For InFeO3 (P6_3/mmc), the biaxial strain in the (0001) plane is sought at which the mean nearest-neighbour distance equals 1.949 Å to within 0.001 Å. The calculations use PBEsol in VASP. The runs are restricted to the settings -3, -2, -1 and 0 %. Intermediate values cannot be computed.

At −3 %, the first calculation yields 1.942 Å.

As stretching a crystal usually moves its atoms apart, and the present result is too low, the setting −2 % lies on the appropriate side. Its run gives 1.949 Å. This agrees with the target of 1.949 Å within the tolerance. The search stops.